Screening crystals of space group C2/m by minimum direct gap

Which of 13 crystals of space group C2/m has a minimum direct gap of 4.539 eV, within 0.200 eV? The minimum direct gap is calculated for one candidate at a time, with HSE06@PBE in GPAW. The structures were relaxed beforehand with r2SCAN+D3(BJ), a different method. Known beforehand is the mean atomic mass of each candidate:

```
candidate  mean atomic mass (u)
TeBr                      103.8
HfSn2S6                    67.6
AlB3N4                     14.4
AlCl3                      33.3
In4Se3S                    91.0
AsPTe3                     97.7
Zr2Hf3S10                  69.2
SiCl3                      33.6
TeCl                       81.5
Sb2S2O                     64.7
ZrHf2Se6                  102.4
SnH4N2F2                   21.0
TeI                       127.2
```

The choice is guided by earlier results. In crystals of space group C2/m, a higher mean atomic mass mostly comes with a smaller minimum direct gap.

We start with Zr2Hf3S10. The result is 2.017 eV. This falls short. A lower mean atomic mass should help, so SnH4N2F2 is tried. Its mean atomic mass is 21.0 u, its result 4.677 eV. This is within the tolerance. It is the crystal we were looking for.